The aim was to find the strain along [010] under uniaxial stress at which TiCoSi (Pnma) attained a mean nearest-neighbour distance of 2.3426 Å within 0.0010 Å. Calculations were performed with LDA in SIESTA. Only the settings -3, -1.5, 0, +1.5 and +3 % were available for the calculations.

We started at 0 % and obtained 2.3528 Å. Because stretching a crystal usually moves its atoms apart and the last result was too high, the search proceeded to -1.5 %. This run gave 2.3432 Å. The result was accordingly accepted as matching the target of 2.3426 Å, and the search was stopped.